**Determination of the strain along [100] under uniaxial stress at which Si5GeSn2 (Cm) attains a specified mean nearest-neighbour distance**

The mean nearest-neighbour distance of Si5GeSn2 (Cm) is to be brought to 2.441 Å, within 0.001 Å, by adjusting the strain along [100] under uniaxial stress. Each run is a MACE-MPA-0 calculation in MACE. Runs can be performed only at -2, -1, 0, +1 and +2 %.

A first run at 0 % gives 2.446 Å.

The value so far is too high. Since stretching a crystal usually moves its atoms apart, the next setting is -2 %, which gives 2.436 Å.

From the last two runs, a linear estimate puts the target at about -1.0 %. At -1 %, the nearest setting to this, the result is 2.441 Å.

The result meets the target within the tolerance, and the search stops here, after three runs.

The following table gives every run, in the sequence in which it was performed.

```
strain (%),mean nearest-neighbour distance (Å)
0,2.446
-2,2.436
-1,2.441
```